Screening crystals of four elements for a target maximum zone-centre phonon frequency without LO shift

The task is to find, among 11 crystals of four elements, a crystal with a maximum zone-centre phonon frequency without LO shift of 251.21 cm⁻¹, within 20.00 cm⁻¹. Candidates are calculated one at a time with PBE+D3(BJ) in VASP 6.6.1. For every candidate, the mean atomic mass is known in advance, as listed here.

```
candidate    structure  mean atomic mass (u)
In4TeSe2S          R3m                 97.11
Hf2BrN2Cl         Pmm2                 83.39
Ga4TeSe2S         P3m1                 74.56
In8TeSe4S3        P3m1                 91.14
AlAgPCl            R3m                 50.32
Sc2Te2ICl         P3m1                 84.58
W3MoTe2S6           Pm                 91.25
B4As2PN           Pmm2                 29.76
AuBiAsBr           R3m                140.19
SbAsTeSe2          R3m                 96.44
SnBi2Sb2Te7      P-3m1                139.45
```

The choice of candidates follows a trend seen in earlier results for crystals of four elements, where a higher mean atomic mass mostly goes with a lower maximum zone-centre phonon frequency without LO shift.

For W3MoTe2S6, the first candidate, the maximum zone-centre phonon frequency without LO shift comes out as 429.44 cm⁻¹. The value lies above the target, so In4TeSe2S, whose mean atomic mass is higher at 97.11 u, is calculated next. It gives 244.00 cm⁻¹. This crystal therefore meets the criterion, and the search stops after two runs.